Among 9 crystals of space group Pm-3m that contain nitrogen, we want one whose shear modulus comes to 120.4 GPa, within 1.0 GPa. The calculations use PBEsol in VASP 6.6.1, one candidate at a time.

Before we start, it helps to look at the formation energy of each candidate. These values come from earlier calculations:

```
candidate,formation energy (eV/atom)
GaCo3N,-0.266
Sc3InN,-1.240
Sc3TlN,-1.197
Hf3InN4,-1.310
Sc3AlN,-1.169
Zr3InN4,-1.317
ScHf3N4,-2.060
Sc3SnN,-1.307
Sc3GaN,-1.261
```

To choose well, we use what earlier results show for crystals of space group Pm-3m that contain nitrogen, namely that a higher formation energy mostly comes with a lower shear modulus. For Sc3SnN, the first one we try, the shear modulus is 83.4 GPa. To bring the value up, we go to a crystal with a lower formation energy: ScHf3N4, at -2.060 eV/atom. This gives 182.2 GPa. Too high. So we look for a higher formation energy and choose Hf3InN4, at -1.310 eV/atom. Its result is 120.8 GPa. This crystal meets the target of 120.4 GPa, so no more candidates need to be checked. In total the search took three runs.